## SrSiO3 (cubic perovskite): mean nearest-neighbour distance against biaxial strain in the (001) plane

For SrSiO3 (cubic perovskite), the mean nearest-neighbour distance should be 1.971 Å, within 0.001 Å. Which biaxial strain in the (001) plane gives this? PBEsol calculations in Quantum ESPRESSO are used to find out. We can run the calculation at -1.5, -1, -0.5 and 0 % only.

Start at 0 %. The result is 1.978 Å. The current value is too high. Physics tells us that stretching a crystal usually moves its atoms apart. This points to −1 %, which gives 1.965 Å. A straight line through the last two runs reaches the target at about −0.54 %. The nearest available setting is −0.5 %. It gives 1.971 Å. The value lies within the tolerance, so we stop.